The question is which of 13 crystals that contain hafnium reaches a density of 4.08 g/cm³ to within 0.30 g/cm³. Candidates are calculated one after another with PBEsol in the unnamed plane-wave code. Below is the known mean atomic mass of every candidate.

```
candidate     structure  mean atomic mass (u)
HfPbBi2O6          Pmm2                  90.0
K2HfSb2S6           P-3                  63.0
Hf5TiTe6          P-62m                 142.2
HfGaNi            P-62m                 102.3
Zr2Hf2NbO10        R-3m                  52.8
HfTi3S8              Cm                  48.2
HfTa3Al2C2         P3m1                  99.9
HfZnCu2Se4        I-42m                  85.9
Hf2VCN2            P3m1                  74.7
HfAgSn            P-62m                 135.0
Hf3WO8            P-4m2                  70.6
HfTi2Nb3C3N3         Cm                  52.6
Hf2CN              R-3m                  95.7
```

Among crystals that contain hafnium, earlier calculations indicate that a higher mean atomic mass usually goes with a higher density, and the search is guided accordingly. Hf5TiTe6 is calculated first, giving a density of 10.56 g/cm³. Since the value lies above the target, Hf2VCN2 is chosen for its lower mean atomic mass of 74.7 u. Its result is 11.61 g/cm³. For Hf2VCN2 the value moved in the wrong direction. The mean atomic mass is thus not the only factor, and further candidates are calculated. Since the value lies above the target, HfTi3S8 is chosen for its lower mean atomic mass of 48.2 u. Its result is 3.97 g/cm³. This crystal is therefore the one sought, and no further candidates are examined.